The aim is to find, among 10 films with (0001) faces, one with a surface energy of 0.83 J/m² within 0.06 J/m². Candidates are calculated one at a time with PET-OMAD-S in UPET. Earlier calculations give the mean nearest-neighbour distance of each candidate, listed below.

\begin{tabular}{lrrr}
\hline
candidate & crystal structure & film & mean nearest-neighbour distance (Å) \\
\hline
InAuSn(0001) & R-3m & 15.3 Å & 2.84 \\
Rb3Sb(0001) & P6\_3/mmc & 22.3 Å & 3.66 \\
NbSi2(0001) & P6\_422 & 8.8 Å & 2.54 \\
Mg(0001) & R-3m & 20.8 Å & 3.16 \\
ZrCu2P2(0001) & P-3m1 & 18.2 Å & 2.33 \\
Hf3Sb(0001) & P6\_3/mmc & 5.2 Å & 2.97 \\
YOF(0001) & R-3m & 18.8 Å & 2.29 \\
Li5Sn2(0001) & R-3m & 13.2 Å & 2.77 \\
TiC(0001) & P6\_3/mmc & 12.9 Å & 2.07 \\
Ga2InAu2(0001) & P6\_3/mmc & 13.2 Å & 2.62 \\
\hline
\end{tabular}

For films with (0001) faces, previous results indicate that the surface energy is mostly lower where the mean nearest-neighbour distance is larger. Candidates are chosen accordingly.

Starting with InAuSn(0001), the result is 0.47 J/m².

The result falls short of the target, so the search turns to a smaller mean nearest-neighbour distance. With NbSi2(0001), whose mean nearest-neighbour distance is 2.54 Å, the value is 2.13 J/m².

A linear estimate places the target at a mean nearest-neighbour distance of about 2.77 Å. Among the remaining candidates, Li5Sn2(0001) is nearest with 2.77 Å, and its result is 0.78 J/m².

This crystal fulfils the requirement. No further candidates are examined.